Question: which of 12 crystals of space group Cm that contain selenium has an effective hole mass of 0.223 mₑ, within 0.030 mₑ? The effective hole mass is calculated for one candidate at a time with LDA in SIESTA. Prior to the calculations, each structure was relaxed with PBE+D3(BJ).

From earlier calculations, the band gap of each candidate is:

```
candidate      band gap (eV)
W2MoSe3S3                0.8
Ga3Te2Se                 0.7
W4Se5S3                  0.8
Sc2BiSbTe2Se4            0.5
Mo3TeSe4S                0.7
Mo4TeSe4S3               0.5
In4TeSeS2                0.3
WMoSeS3                  0.7
Ga5InTe5Se               0.5
WMo3Se4S4                0.7
Ga2In2Se3S               0.4
Mo3SeS5                  0.7
```

As earlier results for crystals of space group Cm that contain selenium show, a larger band gap usually means a larger effective hole mass. Candidates are chosen with this in mind.

A first calculation for WMoSeS3 returns 0.716 mₑ. With the result too high, the search moves to Ga2In2Se3S, whose band gap is 0.4 eV, a smaller value. It yields 0.145 mₑ. With the result too low, the search moves to Sc2BiSbTe2Se4, whose band gap is 0.5 eV, a larger value. It yields 0.212 mₑ. This is the crystal the search was looking for, so it ends here.